This section describes a search for the pressure that brings the mean nearest-neighbour distance of WSiO5 (I4mm) to 1.687 Å, within 0.003 Å. All runs use PBEsol in GPAW 26.7.0. Runs can be carried out at 0, 5, 10, 15 and 20 GPa only.

An initial calculation at 0 GPa yields 1.723 Å. At this stage the result is too high. It is known that pressure usually brings the atoms closer together. The search therefore moves to 5 GPa, where the calculated value is 1.705 Å. On a linear estimate from the last two runs, the target lies near 10.0 GPa. The closest setting available is 10 GPa, and the result there is 1.689 Å. This value agrees with the target of 1.687 Å within the tolerance, so no further run is required.